### Finding the share of Au replaced by Ag that gives Au (fcc) a desired mean nearest-neighbour distance

The aim here is to find the share of Au replaced by Ag at which Au (fcc) has a mean nearest-neighbour distance of 2.9122 Å to within 0.0010 Å. We address this with PET-MAD-S 1.6 in UPET. Runs are available at 0, 25, 50, 75 and 100 % and at no other settings.

Beginning at 75 %, we find 2.9186 Å. This is too high, and a single run does not tell us which way to go, so we made a second run at 100 %. It gives 2.9121 Å. This is close enough to 2.9122 Å to satisfy the tolerance, and the search stops at this point. An interpolation between the runs places a value of exactly 2.9122 Å at roughly 99.6 %.